### Which of the crystals of space group P3m1 has the wanted Young's modulus

The task is to find, among 13 crystals of space group P3m1, a crystal with a Young's modulus of 107.1 GPa, give or take 7.0 GPa. We compute the candidates one by one with PBE in VASP. For each candidate, the volume per atom is known from earlier calculations:

```
candidate,volume per atom (Å³)
Al3NiCu,14.4
MgZn2Te2Se,28.9
CoNiPd,12.6
ZnCd2TeSe2,29.7
MgHg2Te2Se,33.8
Al4SbAs2P,24.4
Cd2HgSeS2,27.6
Mg2ZnCdS4,23.1
CaTiSeO2,15.2
Si4GeSn,23.3
ZrWSi,18.3
Cd2SnSeS2,28.5
ScAl2InN4,12.9
```

For crystals of space group P3m1, those with a larger volume per atom mostly have a lower Young's modulus. We use this to choose the next candidate.

We calculate ZrWSi first and get 99.5 GPa. That falls short. A smaller volume per atom should help, so we take CaTiSeO2 with 15.2 Å³. It yields 102.5 GPa. This crystal fits, and the search is done after two runs.